We want the share of Ga replaced by Sc at which AlGa3O6 (R3) has a volume per atom of 9.8 Å³. A deviation of up to 0.1 Å³ is acceptable. The calculations use PBE in VASP 6.6.1. Runs are possible only at the settings 0, 33.3, 66.7 and 100 %.

Step 1: run at 66.7 %. The value is 10.6 Å³. We are above the target. To find the direction, we make a second run at 0 %. It yields 9.8 Å³. This is within the tolerance. The search ends here.